## Dependence of the band gap of AuTeI (P2_1/c) on the biaxial strain in the (010) plane

Calculations with PBE+D3(BJ), performed in GPAW 26.7.0, are used to find the biaxial strain in the (010) plane at which AuTeI (P2_1/c) has a band gap of 0.689 eV, allowing a deviation of 0.020 eV. Calculations are available only at the settings -3, -1.5, 0, +1.5 and +3 %.

The first run, at 0 %, gives 0.800 eV. Since the result is too high and its dependence on the setting is not yet known, a second calculation is made at +1.5 %, giving 0.914 eV. The last two results, joined by a straight line, point to about -1.5 %. Since the nearest available setting is -1.5 %, the next run is made there. It gives 0.691 eV. The result falls within the tolerance, which ends the search after three runs.